The task is to find which of 11 crystals of space group P-6m2 that contain oxygen has an effective electron mass of 0.265 mₑ, give or take 0.010 mₑ. Each candidate is calculated in turn with r2SCAN, using the unnamed code.

For each of the candidates, the band gap is known from previous calculations:

| candidate | band gap (eV) |
|---|---|
| LaScO3 | 1.96 |
| GeSnO4 | 2.85 |
| LuGaIn2O6 | 2.08 |
| Sc2GaInO6 | 2.95 |
| LaScIn2O6 | 1.68 |
| LuSc2AlO6 | 4.01 |
| SiGeO4 | 5.02 |
| ScGaIn2O6 | 2.51 |
| SnSiO4 | 3.55 |
| Y2ScAlO6 | 3.63 |
| YSc2AlO6 | 4.00 |

In earlier results for crystals of space group P-6m2 that contain oxygen, the band gap and the effective electron mass have mostly risen together, so that a larger band gap meant a larger effective electron mass. The search follows this trend.

The calculation for LuSc2AlO6, the first candidate, gives 0.598 mₑ. This is too high, so the next candidate should have a smaller band gap: ScGaIn2O6, with 2.51 eV. It gives 0.268 mₑ. That result lies within the tolerance, which makes this crystal the one being sought. The search ends after two runs.